## Searching films with (11-20) faces that contain fluorine for a target ionisation energy

The task is to find which of 15 films with (11-20) faces that contain fluorine has an ionisation energy of 2.99 eV, within 0.30 eV. We calculate the ionisation energy for one candidate at a time with PBE in GPAW. From earlier calculations we already know the band gap of every candidate. The values are collected here:

| candidate | crystal structure | film | band gap (eV) |
|---|---|---|---|
| Sr2NF(11-20) | R-3m | 7.6 Å | 0.55 |
| Rb2SnF6(11-20) | P-3m1 | 9.3 Å | 4.92 |
| CsLaNF(11-20) | R3m | 7.7 Å | 0.72 |
| NaHClF(11-20) | R3m | 10.2 Å | 4.80 |
| Sr4BrN2F(11-20) | – | 8 Å, Br at the surface | 0.75 |
| Cs2HF(11-20) | R-3m | 6.6 Å | 2.27 |
| RbAsF6(11-20) | R-3 | 3.9 Å | 5.38 |
| Ca2NF(11-20) | R-3m | 3.5 Å | 0.72 |
| BaGeF6(11-20) | R-3m | 3.7 Å | 5.84 |
| BePdF6(11-20) | R-3 | 9.6 Å | 0.40 |
| BaCaF4(11-20) | R-3m | 8.4 Å | 5.52 |
| NaYF4(11-20) | R-3m | 3.9 Å | 6.62 |
| Sr2ClF3(11-20) | R3m | 4.2 Å | 5.07 |
| CsRbF2(11-20) | R-3m | 6.3 Å | 3.88 |
| BaSnF6(11-20) | R-3 | 3.8 Å | 5.54 |

Among films with (11-20) faces that contain fluorine, a larger band gap mostly goes with a higher ionisation energy, according to earlier results. That helps us decide which candidate to try.

The search begins with Rb2SnF6(11-20). Its ionisation energy is 8.13 eV. Since the result is too high, the next candidate should have a smaller band gap. We take CsLaNF(11-20) (0.72 eV) and get 1.96 eV. A linear estimate from the last two results points to a band gap of roughly 1.42 eV. The closest candidate left is Sr4BrN2F(11-20), at 0.75 eV, which gives 2.77 eV. This crystal meets the target of 2.99 eV within the tolerance, so we stop after three runs.